A wanted density among crystals of space group Pm-3n

The search covers 13 crystals of space group Pm-3n. Goal: a density of 5.742 g/cm³, within 0.300 g/cm³. Each candidate is run separately with PBEsol in the unnamed code. Each candidate comes with a known mean atomic mass, as follows:

| candidate | mean atomic mass (u) |
|---|---|
| Ta3Ir | 184 |
| Cr3Si | 46 |
| V3Au | 87 |
| V3As | 57 |
| Mo | 96 |
| V3Ni | 53 |
| Nb3Ir | 118 |
| Mo3Sn | 102 |
| PtMo3 | 121 |
| V3Ir | 86 |
| NiMo3 | 87 |
| Ga3Au | 102 |
| V3Al | 45 |

For crystals of space group Pm-3n, a higher mean atomic mass has mostly come with a higher density in earlier results, and the choice uses this.

The first candidate is Ta3Ir. Its density comes out as 18.251 g/cm³. Too high. A crystal with a lower mean atomic mass comes next: V3Al, at 45 u. It gives 5.563 g/cm³. V3Al meets the target with 5.563 g/cm³, after two runs.